Reaching a chosen c-axis lattice thermal conductivity at 300 K in NaCoO2 (R-3m) by adjusting biaxial strain in the (0001) plane

At which biaxial strain in the (0001) plane does the c-axis lattice thermal conductivity at 300 K of NaCoO2 (R-3m) reach 14.4 W/(m K), within 0.2 W/(m K)? To answer this, calculations with PBEsol in VASP are run at several settings. The settings available for the runs are limited to -2, -1, 0, +1 and +2 %.

Starting at 0 %, we obtain 12.9 W/(m K).

Because the value falls short of the target and one point alone does not reveal the trend, we add a run at -1 %, which yields 13.6 W/(m K).

Drawing a straight line through the two latest results, we expect the target near -2.1 %. We therefore run at -2 %, the closest setting available, and obtain 14.4 W/(m K).

With this result inside the tolerance, the search stops, having taken three runs in total.